We searched 11 crystals that contain aluminium for one with a volume per atom of 14.7 Å³, to within 0.6 Å³. Candidates were calculated one after the other with PBEsol in VASP. The mean atomic mass of every candidate is known in advance and is listed below.

| candidate | structure | mean atomic mass (u) |
|---|---|---|
| ScAl2N3 | Immm | 23.5 |
| Al5Mo | R32 | 38.5 |
| Al7GaCu4 | R3m | 42.7 |
| Al3GaIn2N6 | Cm | 38.7 |
| Al6Cu3Pt | Pm | 54.8 |
| Zr2Al | P6_3/mmc | 69.8 |
| HfAlN | Pmn2_1 | 73.2 |
| AlGa5PN5 | P3m1 | 39.7 |
| Sc2AlN3 | Imm2 | 26.5 |
| BaAl2In2 | Imm2 | 84.2 |
| InAlSb2 | Pmn2_1 | 96.3 |

In earlier results for crystals that contain aluminium, the mean atomic mass and the volume per atom mostly rise together, so that a higher mean atomic mass goes with a larger volume per atom. We use this to pick candidates.

The first candidate is Sc2AlN3, whose volume per atom comes out as 12.9 Å³.

The result falls short of the target, which points to a crystal with a higher mean atomic mass. For Al5Mo, with 38.5 u, the value is 15.2 Å³.

This crystal is the one we were looking for, and the search ends here.